The biaxial strain in the (001) plane at which BN (zinc blende) reaches a target volume per atom

We look for the biaxial strain in the (001) plane that brings the volume per atom of BN (zinc blende) to 5.72 Å³ within 0.02 Å³, using PBE in SIESTA. Runs are possible at -4.5, -3, -1.5 and 0 %, and at no other setting.

The first run, at 0 %, gives 6.01 Å³. We know that stretching a crystal usually gives it more volume. With the current value too high, this points to -3 %, which yields 5.73 Å³. We accept this result, since it falls within the tolerance around the target 5.72 Å³. The search ends after two runs.